Goal: find the pressure at which the band gap of YScAlN3 (Imm2) reaches 0.76 eV, within 0.01 eV. Calculations with BLYP in VASP are used to answer this. Runs can be done at 0, 4, 8 and 12 GPa only.

A first run is made at 12 GPa and gives 0.65 eV. Undershoot on run one, taken at the limit of the settings. Moving inward to 8 GPa, the value is 0.69 eV.

The target should fall at about 1.0 GPa, going by a straight line through the last two runs. 0 GPa is the nearest available choice and gives 0.76 eV. That is within tolerance, so the search stops here.